The target is an in-plane stress of -2.368 GPa for LiZnP (half-Heusler), with a tolerance of 0.300 GPa. Runs with PBE in VASP are made at different values of the biaxial strain in the (001) plane until it is met. Calculations are available only at -2, -1, +1 and +2 %.

At +2 %, the first calculation gives 2.638 GPa. The value so far is too high. It is known that more stretching needs more tensile stress. The next run therefore uses +1 %, which gives 1.363 GPa. A straight line through the last two runs reaches the target at about -1.9 %. The nearest available setting is -2 %, which gives -3.015 GPa. The results at -2 % and +1 % bracket the target. A run at -1 %, which lies between them, gives -1.459 GPa. No available setting meets the target of -2.368 GPa. The results for -2 % and -1 % lie on either side of it. -2 % comes closest, at -3.015 GPa. Linear interpolation places the target near -1.6 %.